Among 15 crystals of space group R3, we look for a band gap of 0.8 eV within 0.1 eV, computing each candidate with WC in SIESTA 5.4.2. Before the search starts, we list the formation energy of each candidate from earlier calculations.

| candidate | formation energy (eV/atom) |
|---|---|
| ScAlGaInS6 | −1.10 |
| HfZn2SiO6 | −2.47 |
| Hf2ZnCdO6 | −2.79 |
| ZnCdGe2O6 | −1.66 |
| ScGaBi2O6 | −2.01 |
| ScIn3O6 | −2.12 |
| AlGa3O6 | −2.23 |
| NaLiBi2O6 | −1.23 |
| Na7Pt4Sb | 0.06 |
| ZnCdSn2O6 | −1.62 |
| HfZn2SnO6 | −2.16 |
| GaIn3O6 | −1.67 |
| LiTaNbAgO6 | −2.46 |
| KNaNb2O6 | −2.64 |
| Lu2ScAlO6 | −3.58 |

Among crystals of space group R3, a higher formation energy has mostly gone together with a smaller band gap in earlier results, and the search makes use of this.

Candidate one is ZnCdSn2O6, which yields 1.0 eV.

The result lies above the target. We move to a higher formation energy and choose NaLiBi2O6 (−1.23 eV/atom), which yields 0.9 eV.

That is within the tolerance, so the search has found its crystal.